K3AuGe4 (Pmmn): the share of Ge replaced by Si for a given density

The question is which share of Ge replaced by Si brings the density of K3AuGe4 (Pmmn) to 3.49 g/cm³ within 0.05 g/cm³. It is answered by runs with PET-MAD-S 1.6 in UPET 0.3.1. Results can be obtained at 0, 37.5, 62.5, 75 and 100 % only.

The search starts at 37.5 %. The result is 3.74 g/cm³. This is too high. One run does not show which way to go, so a second run follows at 75 %. It gives 3.33 g/cm³. The linear estimate from the last two runs is about 60 %. The next run uses the nearest available setting, 62.5 %, and gives 3.47 g/cm³. This is within the tolerance. The search ends.